The search covers 13 crystals of three elements. The goal is a band gap of 0.649 eV, within 0.100 eV. Each candidate is calculated in turn with RPBE in GPAW 26.7.0. Before these calculations, all crystal structures had been relaxed with PBE.

The candidates and their known mean atomic mass are as follows:

```json
[
  {"candidate": "BiSbO4 (P-4m2)", "mean atomic mass (u)": 65.79},
  {"candidate": "Hf6TaSi7 (C2/m)", "mean atomic mass (u)": 103.46},
  {"candidate": "NbSiC2 (P3m1)", "mean atomic mass (u)": 36.25},
  {"candidate": "Ga3AsP2 (Imm2)", "mean atomic mass (u)": 57.67},
  {"candidate": "HfTi3O8 (P3m1)", "mean atomic mass (u)": 37.51},
  {"candidate": "Cr2CdS4 (spinel)", "mean atomic mass (u)": 49.23},
  {"candidate": "ZrSiC2 (P3m1)", "mean atomic mass (u)": 35.83},
  {"candidate": "Pt6Si3Ge (C2/m)", "mean atomic mass (u)": 132.74},
  {"candidate": "PdPtSi2 (Pmn2_1)", "mean atomic mass (u)": 89.42},
  {"candidate": "Al3InO6 (Cm)", "mean atomic mass (u)": 29.18},
  {"candidate": "Ga5In3N8 (P3m1)", "mean atomic mass (u)": 50.32},
  {"candidate": "TaNbSe5 (Pmn2_1)", "mean atomic mass (u)": 95.53},
  {"candidate": "Ga2SbAs (P-4m2)", "mean atomic mass (u)": 84.03}
]
```

In crystals of three elements, mean atomic mass and band gap mostly move in opposite directions, according to earlier results. So a higher mean atomic mass points to a smaller band gap. This guides the choice.

First comes BiSbO4, with a band gap of 0.000 eV. The result lies below the target. Next is Ga5In3N8, with a lower mean atomic mass of 50.32 u. It gives 0.270 eV. Since this falls short of the target, the search moves to a lower mean atomic mass. HfTi3O8 has 37.51 u and gives 3.475 eV. Joining the last two results with a straight line gives a target mean atomic mass of about 48.81 u. Next is Cr2CdS4, the closest left at 49.23 u. It gives 0.637 eV. Cr2CdS4 meets the target with 0.637 eV. That took four runs.